The task: find, among 13 crystals of space group Pm, one with a bulk modulus of 57.7 GPa, to within 4.0 GPa. Each candidate is calculated separately with GFN1-xTB in tblite.

We already know the volume per atom of every candidate from earlier calculations. Here they are.

```
candidate	volume per atom (Å³)
AlGa5As5P	23.4
AlGa5As3P3	22.9
Nb2Mo2SeS5	17.4
ZrSi4GeN8	12.0
AlGa2InAsP3	23.0
Al7GaP8	21.6
Ga3SbN4	13.3
Al2GaInP4	22.7
W2Mo2SeS7	17.4
Si8GeSnC10	11.6
Co3PtSi4	13.3
AlGaInP3	23.1
Al2Ga3InAs4P2	23.1
```

We use a trend from earlier results. In crystals of space group Pm, the bulk modulus is mostly lower when the volume per atom is larger. The first candidate is AlGa2InAsP3. Its bulk modulus comes out at 68.6 GPa. Too high. We move to a larger volume per atom and pick AlGa5As5P, whose volume per atom is 23.4 Å³. This gives 56.9 GPa. This crystal meets the target of 57.7 GPa. The search ends after two runs.